### Locating the biaxial strain in the (010) plane that gives AlGaIn2As4 (Pm) a chosen mean nearest-neighbour distance

For AlGaIn2As4 (Pm), the question is which biaxial strain in the (010) plane gives a mean nearest-neighbour distance of 2.556 Å, to within 0.001 Å. It is answered with PBE calculations in VASP. No settings other than 0, +0.75, +1.5 and +2.25 % are available for calculation.

First run: 2.548 Å at +1.5 %. The value so far is too low. Since stretching a crystal usually moves its atoms apart, the next setting is +2.25 %, which gives 2.556 Å. The result is close enough to the target, and no further runs are needed.